We search 13 films with (100) faces for an ionisation energy of 7.46 eV, allowing 0.20 eV. The candidates are calculated one after another with LDA, using SIESTA 5.4.2.

For each candidate the mean nearest-neighbour distance is already known from earlier calculations:

| candidate | crystal structure | film | mean nearest-neighbour distance (Å) |
|---|---|---|---|
| HfWO4(100) | P4/nmm | 3.5 Å | 1.97 |
| ZnHg2Te2Se(100) | Imm2 | 4.4 Å | 2.59 |
| HfO2(100) | P4_2/nmc | 7.0 Å | 1.99 |
| Al2Ga2In2Sb3As3(100) | – | 8 Å, Sb at the surface | 2.51 |
| K5Ba2Sb3(100) | I4/mmm | 11.6 Å | 3.41 |
| Ga2O3(100) | C2/m | 11.9 Å | 1.86 |
| ZnSiO3(100) | C2/m | 17.6 Å | 1.79 |
| Cd2TeSe(100) | Pmn2_1 | 8.9 Å | 2.64 |
| Ca4SbPO(100) | I4mm | 9.1 Å | 2.49 |
| SnO2(100) | I4_1/amd | 8.0 Å | 2.02 |
| YPO4(100) | – | 10 Å, O at the surface | 1.66 |
| Pb2SeS(100) | P4/nmm | 8.6 Å | 2.80 |
| GaInTeS(100) | Pmn2_1 | 6.1 Å | 2.52 |

For films with (100) faces, earlier results show that mean nearest-neighbour distance and ionisation energy mostly move in opposite directions: a larger mean nearest-neighbour distance usually means a lower ionisation energy. The choice follows from this.

First, HfWO4(100) is calculated. The result is 3.91 eV.

Too low. A smaller mean nearest-neighbour distance should help, so the next candidate is ZnSiO3(100), with a mean nearest-neighbour distance of 1.79 Å. It gives 6.80 eV.

The linear estimate from the last two results is a mean nearest-neighbour distance of about 1.75 Å. Of the crystals left, YPO4(100), at 1.66 Å, is nearest, and it gives 7.38 eV.

No further crystals need to be checked, since this one is within the tolerance of the target.